### CdGa2Se4 (I-4): finding the isotropic strain that gives a target band gap

The aim was a band gap of 1.40 eV for CdGa2Se4 (I-4), within 0.01 eV, by varying the isotropic strain. Calculations used PBE in the unnamed code. Only -3, -2.25, -1.5, -0.75 and 0 % are available as settings for the runs.

The run at -3 % gives 1.46 eV.

The result of the first run was too high. That run used a setting at the end of the range, so only one side was left to search. With -2.25 %, the value was 1.44 eV.

A straight line through the last two runs points to about -0.75 %. The run at -0.75 %, the nearest setting, gives 1.38 eV.

The linear estimate is -1.25 %. The nearest setting we can use is -1.5 %. It gives 1.41 eV.

The result is close enough to 1.40 eV, so no further runs were needed.